You wanted to know which of the 10 crystals of space group R3m that contain nitrogen has a band gap of 4.33 eV, within 0.20 eV. Since the band gap has to be calculated for one candidate at a time, I ran them one after another with GLLB-SC in GPAW. I should add that the structures used here had already been relaxed with PBEsol. The mean atomic mass, which did not need calculating, is given for each candidate in the table below.

```json
[
  {"candidate": "LiCNO", "mean atomic mass (u)": 12.24},
  {"candidate": "GaAlN2", "mean atomic mass (u)": 31.18},
  {"candidate": "HfSiGe4N8", "mean atomic mass (u)": 43.51},
  {"candidate": "AlBN2", "mean atomic mass (u)": 16.45},
  {"candidate": "HfSi2N4", "mean atomic mass (u)": 41.53},
  {"candidate": "BaHfN2", "mean atomic mass (u)": 85.96},
  {"candidate": "Si3GeSn2N8", "mean atomic mass (u)": 36.17},
  {"candidate": "NaCNO", "mean atomic mass (u)": 16.25},
  {"candidate": "AgCNO", "mean atomic mass (u)": 37.47},
  {"candidate": "KCNO", "mean atomic mass (u)": 20.28}
]
```

Since earlier results for crystals of space group R3m that contain nitrogen show that a higher mean atomic mass mostly comes with a smaller band gap, I let this guide the choice. The first candidate was LiCNO, with a band gap of 8.03 eV. To bring the value down, the next candidate needed a higher mean atomic mass, so I took HfSiGe4N8 (43.51 u), which gave 3.14 eV. A linear estimate from the last two results gives a mean atomic mass of roughly 35.90 u, so I took Si3GeSn2N8, the nearest of those left at 36.17 u, and got 2.77 eV. Contrary to the rule of thumb, Si3GeSn2N8 took the value further from the target, which shows that the mean atomic mass does not decide everything. The search went on nonetheless. To bring the value up, the next candidate needed a lower mean atomic mass, so I took KCNO (20.28 u), which gave 8.82 eV. A straight line through the last two results puts the target at a mean atomic mass of about 32.07 u. Of the crystals left, GaAlN2 comes nearest, at 31.18 u, and it gave 4.35 eV. That makes this crystal the one being looked for, and the search stops here.